Selecting from crystals of space group P6_3/mmc by maximum zone-centre phonon frequency without LO shift

Which of 11 crystals of space group P6_3/mmc has a maximum zone-centre phonon frequency without LO shift of 839 cm⁻¹, within 30 cm⁻¹? The maximum zone-centre phonon frequency without LO shift is calculated for one candidate at a time with LDA in GPAW 26.7.0.

Known values of volume per atom, from earlier calculations, are collected in the table below for all candidates.

| candidate | volume per atom (Å³) |
|---|---|
| Si | 19.73 |
| Al | 15.91 |
| BN | 8.59 |
| SrAgP | 21.83 |
| TiBeSi | 12.09 |
| BP | 15.40 |
| ScInSe3 | 25.33 |
| MoSe2 | 19.34 |
| NaAuSe | 21.52 |
| BAs | 17.52 |
| MoS2 | 16.90 |

In earlier results for crystals of space group P6_3/mmc, those with a larger volume per atom were mostly the ones with a lower maximum zone-centre phonon frequency without LO shift. This is used to pick the next candidate.

Starting with BN, the calculation gives 1396 cm⁻¹.

For BP, chosen for its larger volume per atom of 15.40 Å³ after a result that was too high, the calculation gives 991 cm⁻¹.

The last two results, joined by a straight line, point to a volume per atom of about 17.96 Å³. Taking BAs (17.52 Å³), the closest remaining, gives 851 cm⁻¹.

This is the crystal that was looked for, and the search ends here.